Out of 11 crystals that contain cadmium, which one has a minimum direct gap of 2.92 eV within 0.20 eV? Candidates are calculated one at a time with PBEsol in FLEUR to answer this. The crystal structures were relaxed beforehand with PBE.

For all candidates the mean atomic mass is known in advance, as shown in the following table.

| candidate | structure | mean atomic mass (u) |
|---|---|---|
| Ca3CdF8 | Pm-3m | 32 |
| Al2CdSe4 | spinel | 69 |
| Sr3CdF8 | Pm-3m | 44 |
| BeCd2HgS4 | Pm | 70 |
| Mg3CdF8 | Pm-3m | 28 |
| MgZnCdS3 | P3m1 | 50 |
| BaCdSbF | P4/nmm | 98 |
| Cd3SeS2 | P3m1 | 80 |
| Ba3CdF8 | Pm-3m | 56 |
| MgCdS2 | P3m1 | 50 |
| Zn3CdF8 | Pm-3m | 38 |

For crystals that contain cadmium, earlier results show that the minimum direct gap is mostly smaller where the mean atomic mass is higher, so the search follows that trend. Starting with MgZnCdS3, the calculation gives 1.49 eV. Being too low, this calls for a candidate with a mean atomic mass that is lower. Zn3CdF8, at 38 u, gives 3.01 eV. Since this meets the target value 2.92 eV, the search is finished.